Problem: which of 13 sheets that contain titanium has an ionisation energy of 5.60 eV, within 0.05 eV? The ionisation energy is calculated for one candidate at a time with r2SCAN+D3(BJ) in VASP 6.6.1. From earlier calculations we already have the band gap for every candidate:

| candidate | form | band gap (eV) |
|---|---|---|
| TiGeTe6 | 2 layers | 0.511 |
| ZrTi2Sn2Se10 | 2 layers | 0.406 |
| TiSn2S6 | 2 layers | 0.847 |
| Zr2TiSe6 | single layer | 0.397 |
| TiSn2Se6 | 2 layers | 0.279 |
| Hf2TiS6 | single layer | 0.904 |
| TiCl3 | 2 layers | 0.557 |
| Hf2TiSe6 | 2 layers | 0.313 |
| TiZnAs2S8 | single layer | 0.695 |
| HfTiSe2S2 | 3 layers | 0.332 |
| TiSn3SeS7 | single layer | 0.825 |
| HfTiSe4 | 2 layers | 0.161 |
| ZrHf2TiS8 | 2 layers | 0.950 |

For sheets that contain titanium, a larger band gap mostly goes with a higher ionisation energy, as earlier results show. We use this to choose.

The first candidate is ZrHf2TiS8, whose ionisation energy comes out as 6.56 eV. Too high, then. Next is TiGeTe6, whose band gap of 0.511 eV is smaller, and it yields 4.89 eV. Drawing a straight line through the last two points suggests a band gap of roughly 0.698 eV. We take TiZnAs2S8, with 0.695 eV, and obtain 6.21 eV. From a linear estimate, the target corresponds to a band gap near 0.610 eV. The closest remaining crystal is TiCl3, at 0.557 eV, and its result is 5.62 eV. Here we have found the crystal in question, and no further run is needed.